I search 10 crystals of space group R3 for a density of 5.619 g/cm³, within 0.100 g/cm³. Each candidate gets its own r2SCAN calculation in VASP. I start from the known mean atomic mass of the candidates, listed here.

| candidate | mean atomic mass (u) |
|---|---|
| ScAlGa2O6 | 31 |
| Ga2BN3 | 32 |
| Ni3TeO6 | 40 |
| Li7VO6 | 14 |
| Co6NiPdSi8 | 46 |
| Zr3Si3N8 | 34 |
| Al3Co4Si | 43 |
| LaFeBi2O6 | 71 |
| Ga3PN2 | 45 |
| ZrSi5Ge2C4 | 35 |

I let earlier results for crystals of space group R3 guide the choice. In those, the density is mostly higher where the mean atomic mass is higher.

The first candidate is LaFeBi2O6, with a density of 7.868 g/cm³. That is too high, so I take a crystal with a lower mean atomic mass next: Co6NiPdSi8, whose mean atomic mass is 46 u. It gives 7.009 g/cm³. Since the result lies above the target, I pick Ga2BN3, whose mean atomic mass is lower at 32 u. It gives 5.651 g/cm³. This meets the target 5.619 g/cm³ within the tolerance, and the search ends with this crystal.